Finding the shear strain between [010] and [001] that gives Si3Ge3N8 (C2) a chosen minimum direct gap

For Si3Ge3N8 (C2), which shear strain between [010] and [001] gives a minimum direct gap of 3.312 eV, to within 0.009 eV? Calculations with PBE, run in CP2K, will tell us. The crystal structures had been relaxed with LDA before these calculations were carried out. Calculations are possible at 0, +1.5, +3 and +4.5 %, but not at any setting in between.

A first run at +4.5 % yields 3.151 eV. At the extreme setting the value is too low. With no setting further out to try, the search has to continue on the opposite side, and +1.5 % is the next candidate. Its result is 3.311 eV. That is within the tolerance, so the search finishes after two runs.